### Tuning the mean nearest-neighbour distance of Ge3Sn (P2_1/m) by biaxial strain in the (001) plane

Search for the biaxial strain in the (001) plane that brings the mean nearest-neighbour distance of Ge3Sn (P2_1/m) to 2.537 Å, within 0.001 Å. The values are calculated with PET-OMAD-S in UPET 0.3.1. Runs can be made only at -0.8, 0, +0.8 and +1.6 %. Settings in between cannot be run.

The first run is at 0 %. It gives 2.521 Å. Because stretching a crystal usually moves its atoms apart and the current value is too low, the next setting to try is +1.6 %. This yields 2.537 Å. The tolerance is met. The search stops here.